### Finding a wanted formation energy within crystals that contain lutetium

This search looked for a formation energy of -0.9646 eV/atom, within 0.1000 eV/atom, among 12 crystals that contain lutetium. The formation energy was computed candidate by candidate with PBE in VASP 6.6.1.

The mean nearest-neighbour distance of each candidate was known from earlier calculations and is listed below.

| candidate | structure | mean nearest-neighbour distance (Å) |
|---|---|---|
| La2LuAlO6 | Pm | 2.0332 |
| La2LuScO6 | P4/mmm | 2.2252 |
| LuFe2 | cubic Laves | 2.6717 |
| LuYIr6C4 | P6/mmm | 2.3535 |
| LuAl5 | P6/mmm | 2.7823 |
| LuScTa2O8 | I-4 | 1.9579 |
| LuAgPF | R3m | 2.4512 |
| LaLu2TiO6 | P3m1 | 2.2059 |
| LuYCo4 | F-43m | 2.6544 |
| LaLuCl2O2 | Imma | 2.5352 |
| La2LuAlO6 | Cm | 2.0803 |
| LaLuNb2O8 | C2 | 1.9662 |

For crystals that contain lutetium, earlier results indicated that the formation energy was mostly higher when the mean nearest-neighbour distance was larger. Candidates were picked on that basis.

First, LaLu2TiO6 was calculated. Its formation energy came out as -3.2406 eV/atom. Below target, so the search moved to a larger mean nearest-neighbour distance: LuFe2 (2.6717 Å) gave -0.1535 eV/atom. From the last two points, a straight line gave about 2.5493 Å for the mean nearest-neighbour distance at the target. LaLuCl2O2, with 2.5352 Å, was nearest among those left and gave -3.0618 eV/atom. A linear estimate from the last two results placed the target near a mean nearest-neighbour distance of 2.6336 Å. The closest candidate left was LuYCo4, at 2.6544 Å, which gave -0.2374 eV/atom. After four runs, no crystal was found. The results and the search rule placed the mean nearest-neighbour distance of the wanted crystal between 2.5352 Å and 2.6544 Å, and none of the remaining candidates lay in that interval. The nearest value came from LuYCo4, with -0.2374 eV/atom.